Screening crystals that contain cadmium for a specified lattice thermal conductivity at 300 K

Among 9 crystals that contain cadmium, we seek a lattice thermal conductivity at 300 K of 7.7 W/(m K), within 0.5 W/(m K). Each trial is one r2SCAN calculation in the unnamed code. The table below lists the mean atomic mass of each candidate, known in advance.

| candidate | structure | mean atomic mass (u) |
|---|---|---|
| BeCdTeSe | Pmm2 | 82.0 |
| Cd2HgTe3 | Imm2 | 134.7 |
| Zn3CdTe4 | Pmm2 | 102.4 |
| Cd6Te3Se2S | P3m1 | 103.9 |
| Zn3CdSe4 | Pmm2 | 78.1 |
| CdS | zinc blende | 72.2 |
| Zn3CdS4 | Pmm2 | 54.6 |
| Zn3CdO4 | Pmm2 | 46.6 |
| ZnCd4Te3Se2 | R3m | 105.6 |

Earlier results for crystals that contain cadmium show that a higher mean atomic mass mostly goes with a lower lattice thermal conductivity at 300 K. This guides the choice.

We start with CdS: 15.4 W/(m K).

This is too high, so a crystal with a higher mean atomic mass comes next: ZnCd4Te3Se2, with a mean atomic mass of 105.6 u. It gives 3.8 W/(m K).

The last two results, on a straight line, meet the target at a mean atomic mass of about 94.4 u. Nearest among those left: Zn3CdTe4, 102.4 u, giving 7.7 W/(m K).

This is the crystal sought, found after three runs.